The task is to find the biaxial strain in the (11-20) plane at which GaAlP2 (R3m) has a volume per atom of 19.95 Å³, to within 0.03 Å³. The calculations use PET-MAD-S 1.6 in UPET 0.3.1. Only the following settings are available for runs: -2.25, -1.5, -0.75 and 0 %.

We begin at 0 % and obtain 20.38 Å³.

Our current result is too high. We know that stretching a crystal usually gives it more volume, and this tells us to move to −1.5 %. There the value is 19.95 Å³. This result is close enough to the target of 19.95 Å³, and we stop here after two runs.